At which biaxial strain in the (001) plane does the density of CrWSi2Ge2 (Amm2) come to 8.743 g/cm³, within 0.020 g/cm³? This is answered with SevenNet-0 in SevenNet 0.13.0. The calculations cover only the settings 0, +1, +2 and +3 %.

The first setting is +2 %. It gives 8.519 g/cm³.

The result so far is too low. Since stretching a crystal usually lowers its density, the next setting is 0 %. It gives 8.749 g/cm³.

This meets the target of 8.743 g/cm³ within the tolerance. The search is complete.